The aim was to find which of 12 crystals of four elements had a longitudinal speed of sound of 3.1 km/s, within 0.2 km/s. The longitudinal speed of sound was calculated for one candidate at a time with PBEsol in the unnamed plane-wave code. Before the search, the mean nearest-neighbour distance of each candidate was already known from earlier calculations:

\begin{tabular}{lr}
\hline
candidate & mean nearest-neighbour distance (Å) \\
\hline
Cd2SiSnP4 (I-4) & 2.362 \\
ZrHf2TiN4 (I4/mmm) & 2.206 \\
TiNbSiGe (Cmm2) & 2.558 \\
AlGaSbP (I-4m2) & 2.464 \\
InHgPSe (R3m) & 2.528 \\
Ba2TiTaO6 (Fm-3m) & 2.179 \\
Cu2HgSiS4 (I-42m) & 2.233 \\
MgMnC2O6 (R-3) & 1.459 \\
Ca6SiGeO2 (P4/mmm) & 2.524 \\
KNaGa2Te4 (I422) & 2.844 \\
Ti4Co4SbAs3 (P-43m) & 2.414 \\
NbV5CoRh (Pmm2) & 2.402 \\
\hline
\end{tabular}

For crystals of four elements, earlier results indicated that the longitudinal speed of sound is mostly lower where the mean nearest-neighbour distance is larger. This was used to pick candidates.

1. The first calculation, for Ca6SiGeO2, gave a longitudinal speed of sound of 6.7 km/s.
2. To bring the value down, a larger mean nearest-neighbour distance was needed. TiNbSiGe, with a mean nearest-neighbour distance of 2.558 Å, came next and gave 6.1 km/s.
3. Being too high, this pointed to a crystal with a larger mean nearest-neighbour distance. The choice was KNaGa2Te4, with 2.844 Å, and it gave 2.8 km/s.

The search ended without a match. Based on the results obtained and the rule that guided the search, the wanted crystal was expected to have a mean nearest-neighbour distance between 2.558 Å and 2.844 Å, but none of the untried candidates fell in that range. The closest result was that of KNaGa2Te4, at 2.8 km/s.